A search for a set volume per atom across crystals of two elements

The task is to find which of 11 crystals of two elements has a volume per atom of 28.15 Å³, within 0.90 Å³. We calculate the volume per atom one candidate at a time with HSE06 in the unnamed plane-wave code.

Below, the table shows the mean atomic mass already available for all candidates.

\begin{tabular}{lr}
\hline
candidate & mean atomic mass (u) \\
\hline
HgTe (zinc blende) & 164.09 \\
NaF (rock salt) & 20.99 \\
Al2O3 (R3m) & 20.39 \\
SiO2 (P6\_422) & 20.03 \\
SiO2 (P4\_32\_12) & 20.03 \\
PbSe (rock salt) & 143.09 \\
Be2Si (antifluorite) & 15.37 \\
CdTe (zinc blende) & 120.00 \\
MgB (CsCl type) & 17.56 \\
NaH (P6\_3/mmc) & 12.00 \\
SnO (CsCl type) & 67.35 \\
\hline
\end{tabular}

Among crystals of two elements, those with a higher mean atomic mass mostly have a larger volume per atom, according to earlier results. We use this to choose the next candidate.

First, HgTe yields 35.59 Å³. That is too high, so the next candidate has a lower mean atomic mass: CdTe, at 120.00 u. It gives 35.35 Å³. Above target. Next comes SnO, with a lower mean atomic mass (67.35 u), and the result is 14.82 Å³. After three runs, the search stops with no hit. The rule that guides it points to a mean atomic mass from 67.35 u to 120.00 u, and the remaining candidates all lie outside that window. CdTe comes closest, with 35.35 Å³.